Calculations with PBEsol, performed in VASP, were used to establish at which biaxial strain in the (001) plane the minimum optical phonon frequency of Al3Ni (Pmmm) came to 137.8 cm⁻¹ within a tolerance of 0.7 cm⁻¹. The calculations were restricted to -1.6, -0.8, 0, +0.8 and +1.6 %, and no other settings were available.

The first run, at 0 %, gave 134.4 cm⁻¹. This was lower than the target. A single result did not show in which direction to move, so the calculation was repeated at -0.8 %, which gave 133.8 cm⁻¹. The change had been in the wrong direction, so a run at +0.8 %, on the other side, followed and gave 138.0 cm⁻¹. This value satisfied the tolerance set for the target, and the search finished after three runs in total.